## Locating a wanted minimum direct gap among crystals of three elements

Among 16 crystals of three elements, which one has a minimum direct gap of 5.4 eV to within 0.2 eV? I find out by calculating candidates one by one with HSE06@PBE, in GPAW. The structures used here had been relaxed beforehand with PBE+D3(BJ), not with the method of the calculations themselves.

Each candidate's mean atomic mass is given below. These values are known before the search starts.

```
candidate,structure,mean atomic mass (u)
Ca2BrCl3,P3m1,44.40
CaCdF4,P4/nmm,38.08
Zr2Se3S,Cm,75.24
HgSbS3,P-1,83.71
WMo3S8,Pm,60.68
B2PN,Cmm2,16.65
MoTeSe,Pmma,100.84
W2TeS3,Pmc2_1,98.58
ZrHf4Se10,P-3m1,106.33
MgSn5O6,P4mm,59.49
MgCdCl4,C2/m,46.42
TaBiCl8,P2,67.35
Bi2SeO5,Aem2,72.12
SiPbCl6,P312,56.00
LaIO,P4/nmm,93.94
SbOF,Pnma,52.25
```

For crystals of three elements, earlier results show that a smaller minimum direct gap mostly comes with a higher mean atomic mass. This guides my choice among the candidates.

The first candidate is SiPbCl6, and its minimum direct gap comes out as 4.7 eV. The result stays under the target, so the next candidate should have a lower mean atomic mass. For MgCdCl4, with 46.42 u, I get 5.4 eV. With this result the crystal matches the target, and I stop.